### Selecting among crystals that contain magnesium by Young's modulus

Which of 12 crystals that contain magnesium has a Young's modulus of 169 GPa, within 7 GPa? The Young's modulus is calculated for one candidate at a time with PBE in the unnamed code.

The table below lists the volume per atom of each candidate, as known from earlier calculations.

```
candidate	volume per atom (Å³)
Mg2InSn (Cmmm)	23.9
Mg2CdHgSe4 (Pmm2)	28.5
MgZnCd2O4 (Amm2)	15.1
Mg3ZnHg2S6 (P3m1)	23.8
Mg4Si3SnN8 (P3m1)	11.8
MgZnCd2S2O2 (Amm2)	19.6
MgHgTeSe (P3m1)	31.9
MgZn3Sn2O8 (R-3m)	11.9
MgB2 (P6/mmm)	9.6
Mg2HfSiO6 (R3)	10.3
Ca3Mg3N4 (P2/m)	16.2
Li2MgHg (P4/mmm)	19.0
```

Among crystals that contain magnesium, a larger volume per atom has in earlier results mostly gone together with a lower Young's modulus. The search draws on this tendency. For Mg3ZnHg2S6, the first candidate, the calculation yields 50 GPa. The value lies below the target. A smaller volume per atom is called for, and Mg4Si3SnN8, at 11.8 Å³, gives 184 GPa. A straight line through the last two results puts the target at a volume per atom of about 13.1 Å³. Among the remaining candidates, MgZn3Sn2O8 comes nearest with 11.9 Å³, and it gives 138 GPa. The search ends without a match. On the results so far and the rule that guided the search, the wanted crystal should have a volume per atom between 11.8 Å³ and 11.9 Å³. None of the untried candidates lies in that range. The closest result was that of Mg4Si3SnN8, at 184 GPa.